### Search for a target shear modulus among crystals of four elements

Calculations with SevenNet-0 in SevenNet, made for one candidate at a time, are used to identify which of 12 crystals of four elements has a shear modulus of 25.3 GPa, within 3.0 GPa.

The following table lists the mean nearest-neighbour distance of each candidate, known from earlier calculations.

| candidate | structure | mean nearest-neighbour distance (Å) |
|---|---|---|
| Cd4TeSeS2 | Amm2 | 2.6315 |
| SrNbRu2O6 | Fm-3m | 2.1112 |
| V2MnGa2Ni3 | Pn-3m | 2.5026 |
| Al4AgRhRu2 | R-3m | 2.5599 |
| HfSi2SnO8 | C2 | 1.6846 |
| Sr2GaAuO4 | P4/mmm | 2.2507 |
| Ba3Zr2NbO9 | P4/mmm | 2.2700 |
| Zr2V2WMo | C2/m | 2.7917 |
| LaYAl2O6 | P-3m1 | 1.9617 |
| Mg2Zn3Se2S3 | R3m | 2.4142 |
| GaIn2BiSe6 | R3 | 2.6883 |
| Sc4AlGaN6 | P4/mmm | 2.1343 |

Among crystals of four elements, a larger mean nearest-neighbour distance has mostly gone with a lower shear modulus in earlier results. The choice of candidate follows this.

Calculation begins with Zr2V2WMo, which gives 19.6 GPa. This is too low, so a crystal with a smaller mean nearest-neighbour distance comes next: GaIn2BiSe6, whose mean nearest-neighbour distance is 2.6883 Å. It gives 7.3 GPa. Against expectation from the mean nearest-neighbour distance, the value for GaIn2BiSe6 lies further from the target. Other factors evidently play a part, and the search continues. Since the result falls short of the target, the next candidate is V2MnGa2Ni3, with a smaller mean nearest-neighbour distance of 2.5026 Å. Its result is 8.4 GPa. Because the last result is too low, Mg2Zn3Se2S3 is chosen next for its smaller mean nearest-neighbour distance, 2.4142 Å. It yields 23.6 GPa. With this value inside the tolerance, the search is complete after four runs.